**Tuning the refractive index at 589 nm with excitons of ZnH6C2 (P2_1/c) by pressure**

To establish the pressure that gives ZnH6C2 (P2_1/c) a refractive index at 589 nm with excitons of 2.042, within 0.009, a series of HSE06+BSE calculations is run in VASP 6.6.1. Structural relaxation had been performed separately, with HSE06+D3, before the values reported here were computed. Calculations are available only at 0, 1, 2, 3 and 4 GPa.

Starting at 0 GPa, the calculation gives 1.859. A value that is too low at the very edge of the range leaves only one direction open. Accordingly, 1 GPa is tried next, with a result of 1.923. A straight line through the two most recent results suggests the target near 2.9 GPa. The closest available setting is at 3 GPa, and there the value is 2.007. A linear estimate from the last two runs places the target at about 3.8 GPa. The run is made at 4 GPa, the nearest available setting, and gives 2.038. The result meets the target of 2.042 within the tolerance, so the search stops after four runs.